Here we search among crystals. There are 9 crystals that contain lead to choose from. We want a formation energy of −0.532 eV/atom (within 0.080 eV/atom). Each calculation uses MACE with MACE-MPA-0 and covers one candidate. The table below lists the mean nearest-neighbour distance for each candidate. These values come from earlier calculations.

| candidate | mean nearest-neighbour distance (Å) |
|---|---|
| SiGe2Pb (Pmm2) | 2.52 |
| Pb4TeSeS2 (P2/m) | 3.06 |
| HfNb2Pb3O9 (Cmmm) | 2.23 |
| CdSnPb2Se4 (R3m) | 3.00 |
| TaAlPb2O6 (P4/mmm) | 2.12 |
| Mg5PbSe6 (P3m1) | 2.63 |
| RuGePb2O6 (I4/m) | 2.09 |
| TiPbTeO2 (P4/mmm) | 2.38 |
| CdSn2Pb3Te6 (Amm2) | 3.14 |

We can use a trend seen in crystals that contain lead. Those with a larger mean nearest-neighbour distance mostly have a higher formation energy.

We start with Mg5PbSe6. The result is −1.110 eV/atom.

With the result below the target, the search moved to CdSnPb2Se4, whose mean nearest-neighbour distance is larger at 3.00 Å, and obtained −0.514 eV/atom.

So this is the crystal that matches the target of −0.532 eV/atom. The search ends.